The question for Mg2TiGeO6 (R3) is which strain along [0001] under uniaxial stress puts its volume per atom at 9.675 Å³, allowing 0.006 Å³ either way. We find out with LDA calculations in VASP. Only the settings -1, -0.5, 0, +0.5 and +1 % were available for the calculations.

Our first run is at 0 %, and it comes out at 9.716 Å³. The value so far is too high. Since stretching a crystal usually gives it more volume, the next setting should lie on the side that corrects this, so we try -1 %, which gives 9.660 Å³. A straight line through the last two runs reaches the target at about -0.73 %. The nearest available setting is -0.5 %, which gives 9.688 Å³. Neither -1 % nor -0.5 % brings the result within the tolerance, although the target of 9.675 Å³ lies between the two, and no setting sits between them. The best we can do is -0.5 %, which gives 9.688 Å³. Drawing a straight line between the two results, the target would be reached at about -0.73 %.